Which of the crystals that contain aluminium has the wanted density?

This example searches among 9 crystals that contain aluminium. The goal is a density of 5.008 g/cm³, within 0.200 g/cm³. Each run calculates one candidate with MACE-MPA-0 in MACE.

For every candidate we already know the mean atomic mass. The table gives it.

```
candidate    structure  mean atomic mass (u)
La2AlGaS6         C2/m                    57
AlFeO3             R3c                    26
AlGa3In2N6          Cm                    46
Al5SbAs4           R3m                    56
AlGa3Sb2As2       Amm2                    79
ScAlGa2O6           R3                    31
Al2CuPt           P2/m                    78
BaTaAlPbO6       F-43m                    65
Al8C3N4           R-3m                    21
```

Among crystals that contain aluminium, a higher mean atomic mass mostly goes with a higher density. This is known from earlier results, and it guides our choice.

The search begins with Al2CuPt, which gives 9.087 g/cm³. This is too high. So we pick a crystal with a lower mean atomic mass: ScAlGa2O6, with 31 u. It gives 5.045 g/cm³. This is the crystal sought. We found it after two runs.